For MoSi2 (P6_222), we seek the strain along [1-100] under uniaxial stress that brings the mean nearest-neighbour distance to 2.5497 Å, allowing a deviation of 0.0006 Å. The values come from GPAW calculations with PBEsol. Calculations are available at 0, +0.8, +1.6 and +2.4 % and at no other settings.

At +0.8 %, the starting point, the result is 2.5513 Å. With only one value, and that one above the target, the direction of the next step is not yet known. A run at +2.4 % is therefore added, giving 2.5452 Å. The target lies between the results at +0.8 % and +2.4 %, so the next run is at +1.6 %, between the two. It gives 2.5483 Å. For the target of 2.5497 Å, the search ends without a match. The adjacent settings +0.8 % and +1.6 % fall on either side of it, neither within the tolerance. Closest is +1.6 %, at 2.5483 Å, and a straight line between the two results meets the target near +1.23 %.